### Finding the share of Zr replaced by Hf that gives Zr3O (R-3c) the density we want

Our task is to find the share of Zr replaced by Hf at which Zr3O (R-3c) has a density of 9.8 g/cm³, within 0.3 g/cm³. We shall do this by running r2SCAN calculations in VASP. We are limited to a fixed set of settings here, namely 0, 33.3, 50, 83.3 and 100 %, so no other values can be chosen.

A first run at 33.3 % returns 8.9 g/cm³. The value is too low, but with only one run we do not yet know which direction to take. A second run at 0 % gives 6.7 g/cm³. A linear estimate from the last two runs points to about 47 %. The nearest setting we can use is 50 %, and it gives 10.0 g/cm³. That meets the target: at 50 % the value is 10.0 g/cm³.